# Finding the pressure that gives Si7Ge (Amm2) the wanted density

The question addressed here is at which pressure the density of Si7Ge (Amm2) reaches 2.906 g/cm³, within 0.008 g/cm³, and calculations with VASP 6.6.1 at the PBEsol level are used to answer it. In practice this question can only be addressed at 0, 1.5, 3, 4.5 and 6 GPa, since these are the only settings at which runs are possible.

Starting at 1.5 GPa, one obtains 2.790 g/cm³. The result so far was too low, and since pressure raises the density, the next run used 3 GPa, which gave 2.832 g/cm³. Drawing a straight line through the last two points suggests roughly 5.6 GPa, so the run is made at the nearest setting, 6 GPa, which yields 2.911 g/cm³. The result is therefore close enough to the target, and the search concluded after three runs.